# Biaxial strain in the (0001) plane required for a target density of VAl3O6 (R3)

At which biaxial strain in the (0001) plane does the density of VAl3O6 (R3) reach 4.28 g/cm³, within 0.01 g/cm³? Calculations with PET-OMat-S+D3(BJ) in UPET 0.3.1 answer this. Calculations are available only at -2, -1, 0, +1 and +2 %.

A first run at 0 % yields 4.17 g/cm³. Because stretching a crystal usually lowers its density, a value that is too low calls for a move to -1 %. That setting gives 4.22 g/cm³. The last two runs, joined by a straight line, reach the target at about -2.2 %. The run at -2 %, the nearest setting, yields 4.28 g/cm³. The result is within the tolerance, so the search stops here, after three runs.